**Shear strain between [001] and [110] as a control on the maximum zone-centre phonon frequency without LO shift of NiSi2 (fluorite)**

Calculations with PBE in VASP 6.6.1 serve to locate the shear strain between [001] and [110] at which NiSi2 (fluorite) reaches a maximum zone-centre phonon frequency without LO shift of 321.04 cm⁻¹, within 0.40 cm⁻¹. Runs are possible at 0, +0.75, +1.5 and +2.25 % only, so the answer has to be one of these settings.

The search begins at 0 %, with a result of 312.67 cm⁻¹. A value below the target came from the very first run, which used an extreme setting. Only the settings on the opposite side are left, and +0.75 % is tried next, giving 315.63 cm⁻¹. Linear estimation from the last two runs gives about +2.12 %. At +2.25 %, the closest setting available, the result is 321.25 cm⁻¹. That result lies close enough to 321.04 cm⁻¹, so no further run is needed.